This search looks among 13 crystals that contain nickel for one with a density of 9.10 g/cm³, within 0.20 g/cm³. Candidates are calculated one by one with r2SCAN in VASP.

The mean atomic mass is known for all candidates. It is listed below.

| candidate | mean atomic mass (u) |
|---|---|
| NiCuO2 (Pmmm) | 38.56 |
| Ni2Ge (P-62m) | 63.34 |
| NiPtSi2 (Pm) | 77.49 |
| Co2NiRuSi8 (Pmmm) | 41.86 |
| FeNiB (Fmmm) | 41.78 |
| Cs4CdNi3F12 (R-3m) | 52.41 |
| ZrTa5NiGe2 (Amm2) | 133.33 |
| AlCoNi (half-Heusler) | 48.20 |
| Co4NiPdS8 (F-43m) | 46.95 |
| CoNi2 (fluorite) | 58.77 |
| CoNi2PtSi4 (Pm) | 60.47 |
| NbAl5Ni2 (I4/mmm) | 43.15 |
| YNiBi (half-Heusler) | 118.86 |

For crystals that contain nickel, earlier results link the mean atomic mass and the density. A higher mean atomic mass mostly means a higher density. The choice of candidates follows this rule.

The first candidate is Co4NiPdS8. Its density comes out at 5.22 g/cm³.

The value falls short of the target. NiPtSi2, whose mean atomic mass is higher at 77.49 u, is calculated next. It gives 9.50 g/cm³.

By a linear estimate, the target needs a mean atomic mass of about 74.64 u. Among the remaining crystals, Ni2Ge is closest at 63.34 u. Its result is 9.01 g/cm³.

This crystal meets the target. The search took three runs.